# The pressure at which BiFeO3 (P4mm) reaches a target density

The aim here is to find the pressure that gives BiFeO3 (P4mm) a density of 8.47 g/cm³ within 0.03 g/cm³. All calculations were done with PBEsol in the unnamed code. Only 0, 0.3, 0.7, 1.5, 3 and 5 GPa can be used as settings.

A first run at 0 GPa results in 7.92 g/cm³.

At this point the result was too low. It is known that pressure raises the density, so the next run used 0.3 GPa and gave 7.95 g/cm³.

A linear estimate from the last two points gives about 5.50 GPa, so I chose the nearest available setting, 5 GPa. This yields 8.47 g/cm³.

The value is within the tolerance, so the search was complete after three runs.